### Screening crystals that contain mercury for a target transverse speed of sound

Which of 8 crystals that contain mercury reaches a transverse speed of sound of 1.685 km/s, within 0.009 km/s? r2SCAN+D3(BJ) calculations in the unnamed plane-wave code test one candidate at a time. Known mean atomic mass of the candidates:

```
candidate	structure	mean atomic mass (u)
Mg4Hg2Te3Se3	P3m1	93
ZnHgTeSe	R3m	118
Hg3BiSbS2Cl8	Cm	85
Hg3Sb2S2Cl8	C2/m	80
Zn2Hg2TeSe2S	R3m	106
Zn3Hg3TeSe3S2	P31m	102
ZnHgSeS	R3m	94
Zn3Hg3Te2Se3S	P31m	110
```

Since a higher mean atomic mass has mostly meant a higher transverse speed of sound for crystals that contain mercury in earlier results, the next candidate is picked by its mean atomic mass.

The search starts with Hg3BiSbS2Cl8, which gives 1.457 km/s. Since the result falls short of the target, the next candidate is chosen with a higher mean atomic mass. This is Zn3Hg3Te2Se3S, with a mean atomic mass of 110 u, and its calculation yields 1.679 km/s. That matches the target of 1.685 km/s, so this is the crystal sought, found after two runs.